**Finding the biaxial strain in the (001) plane that sets the density of Cr5Te8 (C2/m)**

We look for the biaxial strain in the (001) plane that brings the density of Cr5Te8 (C2/m) to 7.17 g/cm³. A deviation of 0.01 g/cm³ is allowed. The method is LDA, in the unnamed code. The choice of setting is limited to -1, 0, +1 and +2 %.

At 0 %, the first run gives 7.36 g/cm³. The result is too high. Recall that stretching a crystal usually lowers its density. We therefore try +1 % and get 7.27 g/cm³. Draw a straight line through the last two results. It meets the target near +2.1 %. So the next run is at +2 %, which gives 7.17 g/cm³. The result is close enough to 7.17 g/cm³. The search ends after three runs.

The table gives every run from above, in the order of calculation.

<table>
<tr><th>strain (%)</th><th>density (g/cm³)</th></tr>
<tr><td>0</td><td>7.36</td></tr>
<tr><td>1</td><td>7.27</td></tr>
<tr><td>2</td><td>7.17</td></tr>
</table>